We seek the share of Te replaced by Se for which the mean nearest-neighbour distance of ZnTe (zinc blende) equals 2.5376 Å within 0.0070 Å. The calculations are done with SevenNet-0 using SevenNet 0.13.0. Calculations could be carried out at 0, 25, 50, 75 and 100 % and at no other settings.

Run one is at 50 %, with a result of 2.5547 Å.

The value exceeds the target. A second run at 25 % is needed to find the direction. It yields 2.5880 Å.

The change made things worse. We therefore go to the other side, at 75 %. It gives 2.5217 Å.

Neither 50 % nor 75 % gives a result within the tolerance. Their results lie on opposite sides of the target of 2.5376 Å. The closest value is 2.5217 Å, from 75 %. Linear interpolation between them gives approximately 63 %.